Searching crystals that contain gallium for a target maximum zone-centre phonon frequency without LO shift

This search looks among 13 crystals that contain gallium for one whose maximum zone-centre phonon frequency without LO shift equals 708 cm⁻¹, within 20 cm⁻¹. Candidates are calculated one after the other with SevenNet-0 in SevenNet. For each candidate, the bulk modulus is already known from previous calculations and is listed below.

| candidate | bulk modulus (GPa) |
|---|---|
| GdY3Ga4O12 (Pm) | 170.3 |
| AlGaIn2Sb4 (Cm) | 38.9 |
| GaIn2Sb2As (P3m1) | 38.8 |
| AlGaInP3 (Cm) | 73.4 |
| Sc2Al2GaP5 (Imm2) | 73.5 |
| Ga4SbAsP2 (P-42m) | 60.8 |
| Mg6GaSn (P4/mmm) | 39.7 |
| Mn3Ga2Fe3 (Amm2) | 94.4 |
| Al2GaBSb3N (Amm2) | 53.9 |
| LaYGa2O6 (P-3m1) | 151.8 |
| Al4GaB3As8 (Cm) | 76.0 |
| Al2Ga4Sb3P3 (P-4m2) | 57.3 |
| AlGaIn2S6 (P-6m2) | 71.7 |

In earlier results for crystals that contain gallium, the maximum zone-centre phonon frequency without LO shift mostly rises with the bulk modulus, so that a higher bulk modulus goes with a higher maximum zone-centre phonon frequency without LO shift. The candidates are chosen accordingly. The search begins with AlGaIn2S6, which gives 384 cm⁻¹. Since the value is too low, a candidate with a higher bulk modulus is chosen next. This is LaYGa2O6, whose bulk modulus is 151.8 GPa, and its result is 697 cm⁻¹. This value matches 708 cm⁻¹ within the tolerance, so this crystal is the one that was looked for.